The task is to find the shear strain between [100] and [001] at which NbAs (I4_1md) has a mean nearest-neighbour distance of 2.6035 Å. A deviation of 0.0004 Å is allowed. Each run is a calculation with HSE03, done in the unnamed code. Only the following settings can be computed: 0, +0.75, +1.5 and +2.25 %.

The first run is at +2.25 %. It gives 2.6011 Å.

Since the first run sits at the end of the range and gives a value that is too low, only one direction is open. We try +0.75 %. This gives 2.6062 Å.

Draw a straight line through the last two results. It meets the target near +1.54 %. We run at +1.5 %, the closest setting. The result is 2.6035 Å.

This value is close enough to the target of 2.6035 Å. The search stops here.